The task is to find, among 17 crystals of space group P3m1 that contain nitrogen, a crystal whose formation energy is −1.11 eV/atom within 0.06 eV/atom. We use MACE-MPA-0 in MACE 0.3.16 and calculate one candidate after the other. The following table shows the volume per atom for all candidates, known from earlier calculations.

| candidate | volume per atom (Å³) |
|---|---|
| ScAlAsN | 18.3 |
| GaInN2 | 13.8 |
| TiNb4VN6 | 10.4 |
| Ta2Mo2CN3 | 10.7 |
| HfTa3C2N2 | 11.4 |
| ZrHfMoN3 | 11.4 |
| AlIn5PN5 | 16.5 |
| In4SbAsN2 | 23.5 |
| Ti2SnCN2 | 11.0 |
| AlIn2Sb2N | 26.6 |
| MgGeSbN | 21.2 |
| Ti2TaWN4 | 10.0 |
| ZrHf2VN4 | 11.1 |
| ZrHfTiN3 | 11.2 |
| HfWN | 13.6 |
| Al2Ga2PN3 | 13.0 |
| NbRuN2 | 12.4 |

Earlier results for crystals of space group P3m1 that contain nitrogen show that those with a larger volume per atom mostly have a higher formation energy. We use this to guide the choice. We start with HfWN. Its formation energy is −0.73 eV/atom. The value is too high, so we choose Ti2TaWN4, which has a smaller volume per atom of 10.0 Å³. The calculation gives −1.09 eV/atom. That is close enough to the target of −1.11 eV/atom, so the search ends with this crystal after two runs.